## Finding the biaxial strain in the (001) plane at which SiSn (Pmma) reaches a target volume per atom

Sought: the biaxial strain in the (001) plane that brings the volume per atom of SiSn (Pmma) to 26.150 Å³, within 0.040 Å³. Each run uses PBEsol in VASP. Runs are restricted to -2.4, -1.6, -0.8 and 0 %, and the search is confined to these settings.

Starting at -0.8 %, the result is 26.415 Å³.

It is known that stretching a crystal usually gives it more volume. Because the current value is too high, the next run used -1.6 % and obtained 26.169 Å³. Since the result is within the tolerance, the search ends.